Which of the bismuth-doped crystals reaches the wanted change in volume per atom

The aim here is to find which of 11 bismuth-doped crystals has a change in volume per atom of 1.340 % within 0.070 %, calculating the change in volume per atom with r2SCAN in the unnamed code for one candidate at a time.

Previous calculations supply the distance to the site's neighbours for all candidates, listed in the table that follows.

| candidate | crystal structure | defect | mean distance to neighbours (Å) |
|---|---|---|---|
| Ge | diamond | Bi-doped, cell of 32 atoms | 2.722 |
| Ti | P6/mmm | Bi-doped, cell of 36 atoms | 2.939 |
| Ba2SrPt3Sb3 | R32 | Bi-doped, cell of 36 atoms | 2.741 |
| PbTe | rock salt | Bi-doped, cell of 32 atoms | 3.237 |
| Al2Ga4SbAs5 | Pm | Bi-doped, cell of 48 atoms | 2.648 |
| MgPbTeSe | R3m | Bi-doped, cell of 28 atoms | 3.140 |
| BaScCuSe3 | Cmcm | Bi-doped, cell of 36 atoms | 2.602 |
| Pb7Se2S5 | P-1 | Bi-doped, cell of 28 atoms | 2.908 |
| CuAuSn2 | P-6m2 | Bi-doped, cell of 32 atoms | 2.937 |
| HfO2 | P4_2/nmc | Bi-doped, cell of 48 atoms | 2.175 |
| AlCuHg2S4 | I-4 | Bi-doped, cell of 40 atoms | 2.772 |

Since earlier results for bismuth-doped crystals mostly pair a larger distance to the site's neighbours with a smaller change in volume per atom, candidates were chosen with this in mind. Bi-doped Ba2SrPt3Sb3 is taken first, and its change in volume per atom comes to 0.469 %. To raise the value, the search moves to a smaller distance to the site's neighbours and takes Bi-doped BaScCuSe3 (2.602 Å), which gives 1.371 %. This is the crystal the search was looking for, so no further candidates were examined.